For MgZnO2 (Cm), we look for the strain along [100] under uniaxial stress that gives a uniaxial stress of 1.9 GPa (within 0.2 GPa). Calculations with LDA in CP2K will tell us. Our choice is limited to -1.5, -0.75, +0.75 and +1.5 %. Any other setting is outside what we can compute.

The first run is at −0.75 %. It gives −0.9 GPa. So far the value is too low. Since more stretching needs more tensile stress, the search moves to +0.75 %. That run gives 0.9 GPa. Fit a straight line to the last two points. The target falls at roughly +1.58 %. So we run at +1.5 %, the nearest setting. We get 1.9 GPa. This is close enough to the target of 1.9 GPa. We stop here.